### Selecting from crystals of space group Cmmm a crystal of given longitudinal speed of sound

Among 9 crystals of space group Cmmm, we seek one whose longitudinal speed of sound is 5.2 km/s within 0.2 km/s, calculating candidates one by one with MACE-MPA-0 in MACE 0.3.16.

From earlier work, the mean nearest-neighbour distance is available for each of the candidates, and is collected in the following table.

| candidate | mean nearest-neighbour distance (Å) |
|---|---|
| Fe2CoPt | 2.61 |
| ScPO4 | 1.77 |
| Cu3Ir | 2.61 |
| Fe2CoNi | 2.52 |
| CoNi3 | 2.49 |
| YAl3N4 | 2.09 |
| Hf3TiB4 | 2.36 |
| Lu2Co5RuB4 | 2.21 |
| Fe5Pt2Os | 2.63 |

Which candidate to try is decided with reference to crystals of space group Cmmm, for which earlier work shows that a larger mean nearest-neighbour distance is mostly accompanied by a lower longitudinal speed of sound.

Starting with Hf3TiB4, one obtains a longitudinal speed of sound of 5.7 km/s. Being too high, the result points towards a larger mean nearest-neighbour distance. The choice falls on CoNi3 (2.49 Å), which gives 6.3 km/s. The calculation for CoNi3 runs counter to the rule of thumb and takes the result further from the target. Clearly, the mean nearest-neighbour distance is not the whole story, and the search continues. The next candidate, Fe5Pt2Os, has a larger mean nearest-neighbour distance, namely 2.63 Å, since the last result was too high. Its value is 4.7 km/s. To raise the result, a candidate with a smaller mean nearest-neighbour distance is needed, and Fe2CoNi (2.52 Å) is calculated next, giving 5.2 km/s. The target of 5.2 km/s is matched to within the tolerance, and the search among the crystals stops here.